Which of 12 crystals that contain aluminium reaches a longitudinal speed of sound of 8.21 km/s, within 0.20 km/s? We compute candidates one by one using PET-OMAD-S in UPET. Earlier calculations give the volume per atom for each candidate, listed in the table below.

| candidate | structure | volume per atom (Å³) |
|---|---|---|
| AlGaIn2As4 | P-42m | 25.43 |
| LaY3Al8 | P-4m2 | 20.24 |
| AlGaRu2 | P4/mmm | 13.24 |
| Be2AlRh3 | P-3m1 | 11.41 |
| YAl2In3N6 | Cm | 13.97 |
| YScAlN3 | Cm | 11.25 |
| TiAlPd2 | Heusler | 14.74 |
| Hf3AlN | Cmcm | 16.37 |
| AlIn3Sb3As | Amm2 | 31.47 |
| AlIn3Sb2P2 | Amm2 | 28.30 |
| Al3InN4 | Pm | 11.62 |
| ZrHf2AlN | Cmc2_1 | 16.61 |

Earlier results for crystals that contain aluminium show that those with a larger volume per atom mostly have a lower longitudinal speed of sound. This guides the choice of candidates. AlGaRu2 goes first, with a longitudinal speed of sound of 5.97 km/s. We need a higher value and turn to YScAlN3, with a smaller volume per atom of 11.25 Å³. It returns 8.34 km/s. This crystal fits 8.21 km/s, so the search closes after two runs.